Which of 10 crystals that contain bromine has a maximum zone-centre phonon frequency without LO shift of 493 cm⁻¹, within 10 cm⁻¹? We calculate the maximum zone-centre phonon frequency without LO shift with PBEsol in GPAW 26.7.0, one candidate at a time. The table lists the volume per atom of every candidate, taken from earlier calculations.

```
candidate            volume per atom (Å³)
LiAg2Br3 (Cmmm)                      22.4
RbAgBr2 (P-3m1)                      29.9
RbSn2AsBr2 (P-6m2)                   31.0
NaBBr4 (Cmcm)                        30.3
CuAgBrCl (P3m1)                      23.5
Hg2AsBr (P3m1)                       27.3
NaBrF2 (R-3m)                        18.3
Cs2LiBiBr6 (P4/mmm)                  35.9
KSn2AsBr2 (P-6m2)                    30.0
Rb3I2Br (P4/mmm)                     38.9
```

Earlier results for crystals that contain bromine show that those with a larger volume per atom mostly have a lower maximum zone-centre phonon frequency without LO shift. We use this to guide the choice.

For Hg2AsBr, our first candidate, the maximum zone-centre phonon frequency without LO shift is 189 cm⁻¹.

We need a higher value, so we choose NaBrF2, with a smaller volume per atom of 18.3 Å³. Its result is 490 cm⁻¹.

So this is the crystal we want. The search takes two runs in total.